## Minimum direct gap among crystals that contain fluorine

The aim is to identify, among 8 crystals that contain fluorine, a crystal whose minimum direct gap is 3.40 eV within 0.30 eV. Calculations with G0W0@PBE in VASP are performed on one candidate at a time. The atomic positions and cell shapes were taken from earlier relaxations carried out with PBE+D3(BJ). For all candidates, the mean atomic mass is available beforehand and appears in the table that follows.

| candidate | structure | mean atomic mass (u) |
|---|---|---|
| BrF3 | Cmc2_1 | 34 |
| MoAsF | R3m | 63 |
| AgAsNF | R3m | 54 |
| CdF2 | rutile | 50 |
| BiTeF | P6_3mc | 119 |
| AsH4F | Cmc2_1 | 16 |
| MgF2 | CdI2 type | 21 |
| LiYH2F2 | R3m | 23 |

Among crystals that contain fluorine, previous calculations indicate that a higher mean atomic mass generally accompanies a smaller minimum direct gap. The search is directed accordingly.

1. For AgAsNF, the first candidate, the minimum direct gap is found to be 1.99 eV.
2. Because this value is below the target, the next calculation concerns BrF3, whose mean atomic mass is lower, at 34 u. It returns 5.58 eV.
3. A linear estimate from the last two results puts the target near a mean atomic mass of 46 u. Of the candidates still available, CdF2, at 50 u, is closest, and its calculation yields 5.55 eV.

Taken together with the guiding rule, the results place the mean atomic mass of the desired crystal between 50 u and 54 u, in keeping with the target of 3.40 eV. No candidate yet to be examined has a mean atomic mass in this range, and the search therefore concluded without a result. Of the crystals computed, AgAsNF came closest, with 1.99 eV.